Which of 10 crystals that contain boron has a mean nearest-neighbour distance of 1.7463 Å, within 0.0200 Å? We calculate the mean nearest-neighbour distance of one candidate at a time with rSCAN in VASP.

The following table gives the known mean atomic mass of each candidate.

| candidate | structure | mean atomic mass (u) |
|---|---|---|
| ZrB12 | Fm-3m | 17 |
| BNO4 | I-4 | 15 |
| BP | wurtzite | 21 |
| Re3B | Cmcm | 142 |
| TaVB4 | Immm | 46 |
| AlBN2 | Cm | 16 |
| InB3N4 | P-43m | 25 |
| B2AsN | P-4m2 | 28 |
| ScBN2 | P4/mmm | 21 |
| LuNi2B2C | I4/mmm | 54 |

Earlier results for crystals that contain boron show that those with a higher mean atomic mass mostly have a larger mean nearest-neighbour distance as well. This trend guides the choice of candidates.

LuNi2B2C goes first, with a mean nearest-neighbour distance of 1.8371 Å. Too high. We turn to B2AsN, whose mean atomic mass is lower at 28 u, and obtain 1.7807 Å. That is too high, so we pick a crystal with a lower mean atomic mass: BP, with 21 u. It gives 1.9545 Å. The result for BP moves away from the target, against the rule of thumb, so the mean atomic mass is not all that counts. The search continues. Since the value lies above the target, we choose AlBN2 for its lower mean atomic mass, 16 u. Its result is 1.6605 Å. Since the value lies below the target, we choose ZrB12 for its higher mean atomic mass, 17 u. Its result is 1.7592 Å. That matches the target of 1.7463 Å, and the search ends after five runs.